**A crystal with a target mean nearest-neighbour distance from a set of crystals that contain ruthenium**

Target: a mean nearest-neighbour distance of 2.6789 Å, within 0.0300 Å, among 10 crystals that contain ruthenium. Each candidate is calculated in turn with LDA in VASP.

The candidates, with their known mean atomic mass:

| candidate | mean atomic mass (u) |
|---|---|
| NiRu2 (Immm) | 86.94 |
| TaRhRu2 (P4/mmm) | 121.50 |
| Ti2TaRu3 (P4/mmm) | 96.65 |
| CuRu7 (P4/mmm) | 96.38 |
| Al2CoRu (Heusler) | 53.49 |
| NbRuW2O8 (Cmmm) | 57.47 |
| SrRuO3 (Cmcm) | 47.34 |
| Ru2MoB4 (Immm) | 48.76 |
| Ru3Ge (Cu3Au type) | 93.96 |
| La2AlRuS6 (P4/mmm) | 59.82 |

For crystals that contain ruthenium, earlier results show mean atomic masses and mean nearest-neighbour distances rising together in most cases, and the choice of candidates follows this.

Ru2MoB4 comes first and gives 1.9853 Å.

The value is below the target. A candidate with a higher mean atomic mass, TaRhRu2 at 121.50 u, gives 2.7003 Å.

This crystal satisfies the target within tolerance and is the one sought.